One at a time, 9 films that contain silicon are examined with HSE06@PBE in GPAW to find a crystal whose ionisation energy comes to 9.7 eV, within 0.1 eV. Relaxation of the crystal structures preceded these calculations and was carried out with LDA. The following table gives the band gap for every candidate, taken from earlier calculations.

| candidate | crystal structure | film | band gap (eV) |
|---|---|---|---|
| SiO2(010) | Cc | 4.3 Å | 7.41 |
| In2Si2O7(110) | C2/m | 10.3 Å | 4.37 |
| SiGe4(100) | C2/m | 5.7 Å, H-capped | 2.38 |
| Si3N4(0001) | P6_3/m | 4.3 Å | 2.67 |
| ZrSi3O8(100) | Cmmm | 8.9 Å | 4.00 |
| ZnSiN2(11-20) | R3m | 6.1 Å | 2.85 |
| Si2Ge3Sn(010) | Imm2 | 12.0 Å, H-capped | 1.19 |
| SiGeSnN4(010) | P2_1/m | 4.7 Å | 1.06 |
| MgSiO3(001) | Pnma | 4.8 Å | 5.17 |

The choice of candidates is guided by a trend seen in earlier results for films that contain silicon, in which a larger band gap is mostly accompanied by a higher ionisation energy.

The first calculation, for MgSiO3(001), yields 7.4 eV. The result falls short of the target, and the search turns to a larger band gap. The choice is SiO2(010), at 7.41 eV, which yields 9.7 eV. At 9.7 eV, the value for SiO2(010) satisfies the requirement, after two runs in all.